Problem: at which biaxial strain in the (0001) plane does the minimum direct gap of Y2AlIn2N5 (R-3m) reach 1.31 eV, within 0.02 eV? Calculations with PBEsol in VASP answer this. At settings other than 0, +1, +2 and +3 %, no runs are possible.

The first run, at +3 %, gives 1.16 eV.

Result of the first run: too low, at an extreme setting. That leaves the settings on one side only. Next: +2 %, which gives 1.32 eV. Since this lies within the tolerance of the target value, no further runs are needed.